# Which of the crystals that contain niobium has the wanted mean nearest-neighbour distance

The question is which of 11 crystals that contain niobium has a mean nearest-neighbour distance of 2.863 Å to within 0.010 Å. The mean nearest-neighbour distance is obtained candidate by candidate from PBE+D3(BJ) calculations in VASP. What we know beforehand is the mean atomic mass of every candidate, listed here:

```
candidate	structure	mean atomic mass (u)
NbW2MoSe5S3	Pm	87.3
ZrHf2NbS8	P-3m1	66.5
Ta2NbMoSe8	Imm2	98.5
Nb2W2Se3S5	Pm	79.2
NbRe3Se4S4	P3m1	91.3
NbBiCl8	P2	58.5
TaNbTe2S2	P-6m2	98.9
NbBi2SbCl2	P3m1	117.3
HfNbSn2S8	Cm	63.8
NbMo3Se5S3	Pm	72.6
TaNbTe4	P-3m1	130.7
```

To decide which candidate to try, we rely on earlier results for crystals that contain niobium, in which those with a higher mean atomic mass mostly also have a larger mean nearest-neighbour distance.

We start with ZrHf2NbS8 and obtain a mean nearest-neighbour distance of 2.524 Å. As this falls short, the next choice is NbBi2SbCl2, whose mean atomic mass of 117.3 u is higher, and its result is 2.869 Å. This crystal satisfies the target of 2.863 Å, which ends the search.